Finding the thickness of a film with (001) faces that gives YN (rock salt) the wanted minimum direct gap

Task: find the thickness of a film with (001) faces at which the minimum direct gap of YN (rock salt) reaches 0.661 eV, within 0.020 eV. We answer this with PBE calculations in Quantum ESPRESSO. Only the settings 4.9, 7.4, 9.8 and 12.3 Å can be used for the runs.

The search starts at 7.4 Å, with a result of 0.358 eV.

This is too low. One run does not show which way to go. So we make a second run at 9.8 Å. It gives 0.282 eV.

We went the wrong way. A run on the other side, at 4.9 Å, gives 0.653 eV.

That meets the target of 0.661 eV. No more runs are needed.